## MoTeS (R3m): adjusting the biaxial strain in the (0001) plane to set the volume per atom

To find the biaxial strain in the (0001) plane at which MoTeS (R3m) has a volume per atom of 21.2 Å³ (within 0.1 Å³), I ran LDA calculations in CP2K. The set of possible settings is fixed: -3, -1.5, 0, +1.5 and +3 %.

I started at 0 %, which gives 20.4 Å³.

So far the value is too low. The next setting follows from the fact that stretching a crystal usually gives it more volume, which points to +1.5 %. Its result is 20.8 Å³.

A straight line through the last two runs reaches the target at about +3.0 %. The nearest available setting is +3 %, which gives 21.2 Å³.

The value is acceptably close to 21.2 Å³, so no further runs are needed.